I wanted one of 11 crystals that contain sodium with an electronic permittivity of 10.0, within 0.1. The candidates were calculated one by one with PBE in Quantum ESPRESSO.

From earlier calculations we already know the minimum direct gap of every candidate:

| candidate | minimum direct gap (eV) |
|---|---|
| NaO (P-62m) | 2.19 |
| NaNO3 (R-3c) | 3.28 |
| Cs2NaYCl6 (Fm-3m) | 5.10 |
| CsNaTe (P4/nmm) | 2.05 |
| NaHF2 (R-3m) | 6.93 |
| Na4Br3Cl (Pm-3m) | 4.25 |
| NaScF4 (R-3m) | 6.18 |
| NaLiCl2 (P4/mmm) | 5.42 |
| NaBeAs (half-Heusler) | 1.72 |
| NaNO2 (Imm2) | 2.64 |
| CsNaI2 (P-3m1) | 3.54 |

The earlier results for crystals that contain sodium point to a trend: a larger minimum direct gap mostly goes along with a lower electronic permittivity. That's what guides the choice here. First up: NaO, with an electronic permittivity of 2.5. That's too low, so next is a crystal with a smaller minimum direct gap: NaBeAs, at 1.72 eV. It gives 10.0. This one meets the target of 10.0, so the search ends here after two runs.